The target is a maximum atomic spin moment of 1.89 μB (within 0.01 μB) for Cr2AsP (P-6m2). Calculations with PBE in Quantum ESPRESSO locate the required pressure. The accessible settings are limited to 0, 1.5, 3, 4.5 and 6 GPa.

Starting from 0 GPa, the result is 2.14 μB. Here the first setting, taken from one end of the range, gave too high a result. Consequently, the search moves to 3 GPa, which gives 2.02 μB. Following a straight line through the latest pair of runs points to roughly 6.2 GPa. The calculation at 6 GPa returns 1.89 μB. This lies within the tolerance of the target, so the search ends after three runs.